Calculations with HSE06+D4 in the unnamed plane-wave code are used to find the biaxial strain in the (11-20) plane that gives Si3N4 (P31c) a band gap of 6.131 eV, with a tolerance of 0.004 eV. The crystal structures had been relaxed with PBEsol before these calculations. Runs are available at -1, -0.5, 0, +0.5 and +1 % and at no intermediate or further settings.

The first calculation is done at −0.5 % and gives 6.051 eV. Because the value is too low and one point does not give the direction, the next run is at +0.5 %. The result is 6.120 eV. Continuing in the same direction to +1 % gives 6.130 eV, as the previous step was too short. This is within the tolerance, so the search ends after three runs.